We search 11 crystals that contain phosphorus for a band gap of 0.730 eV, within 0.060 eV, and calculate the band gap for one candidate at a time with LDA (VWN) in FLEUR. Before these calculations, we relax the crystal structures with PBEsol. We already know the mean atomic mass of all candidates, as the following table shows.

| candidate | structure | mean atomic mass (u) |
|---|---|---|
| AlP | wurtzite | 29 |
| AlInP2 | P-4m2 | 51 |
| TiP | P6_3/mmc | 39 |
| Ga3InP4 | Cm | 56 |
| TaNbAsP | Imm2 | 95 |
| Al2SbP | R3m | 52 |
| BaNaP | P-62m | 64 |
| Ga3P2N | P3m1 | 48 |
| GaBiSbP | Pmm2 | 108 |
| GaInSbP | Pmm2 | 84 |
| Al2GaP3 | I-4m2 | 36 |

To choose the next candidate, I rely on earlier results for crystals that contain phosphorus: those with a higher mean atomic mass mostly have a smaller band gap.

1. Our first calculation treats AlInP2 and gives a band gap of 1.492 eV.
2. To bring the result down, we look for a crystal with a higher mean atomic mass. BaNaP, at 64 u, gives 0.755 eV.

The search stops here, after two runs, because this crystal meets the target closely enough.